This report tracks a search for the thickness of a film with (001) faces that brings the electron affinity of SrH2 (Pnma) to 1.631 eV within 0.008 eV, using optB88-vdW in CP2K. The structures used here had been relaxed with r2SCAN. Runs are possible only at 7.2, 10.8, 14.4 and 18 Å.

Run 1 at 14.4 Å gives 1.468 eV. This is too low, and one run does not show which way to go, so a second run follows at 10.8 Å. It gives 1.505 eV.

Right direction, too short a step. We continue to 7.2 Å and get 1.627 eV. The target, 1.631 eV, is met within tolerance. Search complete.